At which biaxial strain in its plane does the minimum direct gap of PbIF (single layer) reach 2.800 eV, within 0.008 eV? Calculations with PBEsol in VASP 6.6.1 answer the question. Calculations are available only at -1.5, -0.75, 0, +0.75 and +1.5 %.

The search begins at 0 %, which gives 2.728 eV.

This is below the target. One run does not show which way to go, so a second run is made at -1.5 %. It gives 2.804 eV.

This meets the target: at -1.5 % the value is 2.804 eV, close enough to 2.800 eV. The search took two runs.